Calculations with rev-vdW-DF2 in VASP 6.6.1 serve to establish the biaxial strain in the (0001) plane at which MoTe2 (P6_3/mmc) attains an in-plane stress of −3.3 GPa, within 0.3 GPa. The available runs are restricted to the settings -2, -1, +1 and +2 %.

Starting at −1 %, the calculation returns −1.6 GPa.

It is known that more stretching needs more tensile stress. With the present value too high, the appropriate next setting is −2 %, and it gives −3.3 GPa.

With this result the target of −3.3 GPa is met within the tolerance, and the search ends.